The film height of SnO (single layer) is to be brought to 2.372 Å, within 0.004 Å, by choosing the biaxial strain in its plane. Calculations use r2SCAN in the unnamed plane-wave code. Only the settings -1.2, 0, +1.2 and +2.4 % are available for calculation.

Starting at 0 %, the result is 2.342 Å.

The result is below the target. A second run at +2.4 % is needed to find the direction. It gives 2.284 Å.

A straight line through the last two runs reaches the target at about -1.2 %. The nearest available setting is -1.2 %, which gives 2.370 Å.

This is within the tolerance. The search is complete.

All runs described above are collected in the following table in chronological order.

<table>
<tr><th>strain (%)</th><th>height (Å)</th></tr>
<tr><td>0</td><td>2.342</td></tr>
<tr><td>2.4</td><td>2.284</td></tr>
<tr><td>-1.2</td><td>2.370</td></tr>
</table>